**Matching a wanted electron affinity within films that contain silicon**

Among 12 films that contain silicon, one is sought whose electron affinity is 0.8 eV within 0.1 eV. Calculations with LDA in SIESTA 5.4.2 are run on one candidate after another. The geometries used here had been relaxed with PBEsol first.

Earlier calculations give the band gap for each candidate:

```
candidate	crystal structure	film	band gap (eV)
HfSiC2(11-20)	R3m	8.2 Å	0.703
CaAl2Si2(11-20)	P-3m1	8.3 Å	0.334
Si2N2O(110)	Cmc2_1	18.8 Å	3.731
SiO2(001)	P4_12_12	5.3 Å	3.397
CdCu2SiTe4(100)	I-42m	15.2 Å	0.552
MgSiO3(001)	C2/m	11.0 Å	2.610
SiC(10-10)	P6_3mc	5.3 Å, H-capped	3.101
Mg2SiSnN4(100)	I-4	11.8 Å	0.203
SiGe3(010)	Imm2	13.1 Å, H-capped	0.332
CsKSiF6(110)	F-43m	6.1 Å	7.110
Si3GeC2(100)	Imm2	9.4 Å	0.525
Si5Ge4C(11-20)	R3m	3.8 Å	0.593
```

Earlier results for films that contain silicon show that those with a larger band gap mostly have a smaller electron affinity. We use this to choose the next candidate. We start with Si2N2O(110) and get 3.3 eV. The last result sits above the target. Next comes CsKSiF6(110), with its larger band gap of 7.110 eV, and it gives 0.8 eV. This crystal meets the target, and we stop.